### Target density of Ga5Sb3As2 (R3m) and the corresponding biaxial strain in the (0001) plane

The aim is to establish, by PBEsol calculations in VASP, the biaxial strain in the (0001) plane at which the density of Ga5Sb3As2 (R3m) equals 5.537 g/cm³ to within 0.009 g/cm³. For this study, calculations are possible at -0.75, 0, +0.75 and +1.5 % and at no other setting.

At 0 % the result is 5.472 g/cm³.
The value so far is too low. Since stretching a crystal usually lowers its density, the next setting is -0.75 %, on the side this indicates. It gives 5.535 g/cm³.
This meets the target of 5.537 g/cm³ within tolerance. The search is complete after two runs.